Among 12 films with (10-10) faces, the aim was to find one with a maximum atomic spin moment of 2.84 μB, within 0.10 μB. Each candidate was calculated separately with PBE in GPAW 26.7.0.

The following table gives the density of states near the Fermi level of the candidates, which had been calculated earlier.

| candidate | crystal structure | film | DOS within 0.2 eV of the Fermi level (states/eV per atom) |
|---|---|---|---|
| CrGeTe2(10-10) | P-3m1 | 7.2 Å | 0.315 |
| Mn3Zn3Te4S2(10-10) | – | 11 Å, S at the surface | 0.450 |
| CrSb(10-10) | NiAs type | 7.0 Å | 0.429 |
| MnFeTe2(10-10) | P-3m1 | 3.6 Å | 0.922 |
| CoCu(10-10) | P-3m1 | 6.5 Å | 0.816 |
| CoRh(10-10) | R-3m | 6.1 Å | 1.591 |
| NiCu(10-10) | R-3m | 5.8 Å | 1.084 |
| MnZn3O4(10-10) | – | 11 Å, Mn at the surface | 0.067 |
| MnSb(10-10) | NiAs type | 14.2 Å | 0.588 |
| TiCrSe2(10-10) | P-3m1 | 9.5 Å | 0.584 |
| Ta3V2N5(10-10) | – | 8 Å, V at the surface | 0.443 |
| TiAgGe(10-10) | P-62m | 5.8 Å | 0.939 |

The choice was guided by earlier results for films with (10-10) faces, in which a higher density of states near the Fermi level was mostly found together with a smaller maximum atomic spin moment.

The first candidate was CoRh(10-10), with a calculated maximum atomic spin moment of 1.99 μB. This was too low, so a crystal with a lower density of states near the Fermi level was chosen next: NiCu(10-10), whose density of states near the Fermi level was 1.084 states/eV per atom. It gave 0.64 μB. Contrary to the rule of thumb, the result for NiCu(10-10) was further from the target. So the density of states near the Fermi level was not all that counted, and I carried on with the search. Since the result was below the target, I moved to a lower density of states near the Fermi level and took CrSb(10-10) (0.429 states/eV per atom). This gave 2.88 μB. At 2.88 μB, CrSb(10-10) was close enough to 2.84 μB, and the search was complete after three runs.